At what biaxial strain in the (0001) plane does ScZnAlO4 (R3m) have a volume per atom of 10.70 Å³, within 0.02 Å³? This is determined by calculation, using rigid-ion Morse in LAMMPS 22 Jul 2025. For this study, calculations are possible at -1, 0, +1 and +2 % and at no other setting.

Starting at 0 %, the value obtained is 10.65 Å³. The result stands too low, and stretching a crystal usually gives it more volume. On that basis +2 % is chosen next and gives 10.86 Å³. The results at 0 % and +2 % straddle the target. A run at +1 %, in between, gives 10.76 Å³. Neither 0 % nor +1 % gives a result within tolerance, although the target of 10.70 Å³ lies between them and no setting sits between the two. The closer of the pair is 0 %, with 10.65 Å³. Interpolating linearly gives an estimate of about +0.5 %.